**Electron affinity target across films with (100) faces that contain selenium**

Which of 8 films with (100) faces that contain selenium has an electron affinity of 4.31 eV, within 0.03 eV? Candidates are calculated one by one with HSE03 in VASP. All structures were relaxed with PBEsol before these calculations.

Band gap of the candidates, from earlier calculations:

```json
[
  {"candidate": "Hg3Te2Se(100)", "crystal structure": "I-4m2", "film": "9.1 Å", "band gap (eV)": 0.98},
  {"candidate": "MgHg2SeS2(100)", "crystal structure": "I-4m2", "film": "4.2 Å", "band gap (eV)": 2.16},
  {"candidate": "LaCuSeO(100)", "crystal structure": "P4/nmm", "film": "8.0 Å", "band gap (eV)": 2.27},
  {"candidate": "Ag2Se(100)", "crystal structure": "P2_12_12_1", "film": "9.0 Å", "band gap (eV)": 1.76},
  {"candidate": "GaCu2BSe4(100)", "crystal structure": "I-4", "film": "10.8 Å", "band gap (eV)": 0.72},
  {"candidate": "Zn3CdHgSe5(100)", "crystal structure": "Imm2", "film": "6.2 Å", "band gap (eV)": 1.95},
  {"candidate": "Te2Se(100)", "crystal structure": "C2", "film": "10.8 Å", "band gap (eV)": 0.94},
  {"candidate": "Zn5TeSe2S2(100)", "crystal structure": "Imm2", "film": "6.0 Å", "band gap (eV)": 2.07}
]
```

Guide for the selection: in earlier results for films with (100) faces that contain selenium, band gaps and electron affinities mostly move in opposite directions. Starting with GaCu2BSe4(100), the electron affinity comes out as 4.99 eV. This is too high, so a crystal with a larger band gap comes next: Hg3Te2Se(100), whose band gap is 0.98 eV. It gives 4.32 eV. This crystal meets the target within tolerance. The search stops here.